The aim is to find, among 14 crystals that contain oxygen, one whose density equals 4.7 g/cm³ within 0.2 g/cm³. Candidates are calculated one at a time with PBE+D3, using CP2K.

The mean atomic mass of each candidate is already known and is listed below.

| candidate | structure | mean atomic mass (u) |
|---|---|---|
| LaLuO3 | P3m1 | 72.38 |
| Ag2O | antifluorite | 77.25 |
| ZnCdSn2O6 | Cm | 51.12 |
| GeO2 | P4_12_12 | 34.88 |
| AlPO4 | I-4 | 20.33 |
| Cs2O | R-3m | 93.94 |
| LaAgO2 | P6_3/mmc | 69.69 |
| SiO2 | R32 | 20.03 |
| MgZn2Cd3O6 | Cm | 49.02 |
| Ca4SnPbO8 | P2/m | 43.87 |
| LuGa3O6 | Cm | 48.01 |
| SnO | P4/nmm | 67.35 |
| GaInO2 | R3m | 54.14 |
| La2CuO4 | I4/mmm | 57.91 |

Earlier results for crystals that contain oxygen show that those with a higher mean atomic mass mostly have a higher density. This guides the choice of candidates.

1. As the first candidate, La2CuO4 has a density of 6.6 g/cm³.
2. The value is too high. We therefore turn to GeO2, whose mean atomic mass is lower at 34.88 u, and obtain 3.9 g/cm³.
3. A straight line through the last two results puts the target at a mean atomic mass of about 41.70 u. Of the remaining candidates, Ca4SnPbO8 comes nearest (43.87 u), and it gives 5.3 g/cm³.

No untried candidate has a mean atomic mass in the interval from 34.88 u to 43.87 u, which is where the results and the search rule locate the wanted crystal. The search therefore stops here. The nearest result was that of Ca4SnPbO8, 5.3 g/cm³.